The task is to find which of 13 crystals of four elements has a minimum direct gap of 3.075 eV, within 0.100 eV. The minimum direct gap is calculated for one candidate at a time, with PBEsol in GPAW 26.7.0. Earlier calculations give the formation energy of each candidate. The table lists them.

| candidate | formation energy (eV/atom) |
|---|---|
| RbKAl2H8 (Cmmm) | −0.183 |
| HfZnCu2S4 (I-42m) | −0.802 |
| K4TaInCl12 (R-3m) | −1.655 |
| ZrSiN2F2 (Fdd2) | −1.989 |
| Sr2PdTeO6 (I4/m) | −1.818 |
| SrZnTeO (Cmcm) | −1.372 |
| Ba2GeSnF12 (C2/m) | −3.101 |
| GaInTeS (Pmn2_1) | −0.379 |
| Sc4ZnCdSe8 (C2) | −1.132 |
| SrHf2PbO6 (I-42m) | −2.982 |
| ScAlInN3 (P3m1) | −0.980 |
| WSiGe2O8 (P3) | −1.870 |
| ZrSn3Se2S6 (Cm) | −0.650 |

Earlier results cover crystals of four elements. In them, a smaller minimum direct gap usually accompanies a higher formation energy. That trend guides which candidate comes next.

First candidate: GaInTeS. The calculation gives 0.990 eV. Too low. The next pick is Sr2PdTeO6, whose formation energy is lower, at −1.818 eV/atom. The result is 1.163 eV. That is too low. The next candidate has a lower formation energy. It is SrHf2PbO6, with a formation energy of −2.982 eV/atom. It gives 3.405 eV. This lies above the target. The search moves to a higher formation energy. The candidate is ZrSiN2F2 (−1.989 eV/atom), and it gives 3.046 eV. It matches the target of 3.075 eV. The search stops after four runs.